Calculations with PBE, performed in VASP, are used to determine the biaxial strain in the (001) plane at which the density of HfWSbP (Imm2) equals 11.458 g/cm³ to within 0.030 g/cm³. Within this study, a crystal can be evaluated at -2.4, -1.2, 0, +1.2 and +2.4 % only.

The search begins at +2.4 %, where the result is 11.055 g/cm³. So far the value is too low. It is known that stretching a crystal usually lowers its density. The search therefore moves to +1.2 %, and the result is 11.190 g/cm³. The last two results, joined by a straight line, point to about -1.2 %. Calculation at the nearest available setting, -1.2 %, returns 11.444 g/cm³. The target of 11.458 g/cm³ is thereby met within the tolerance, and the search stops here.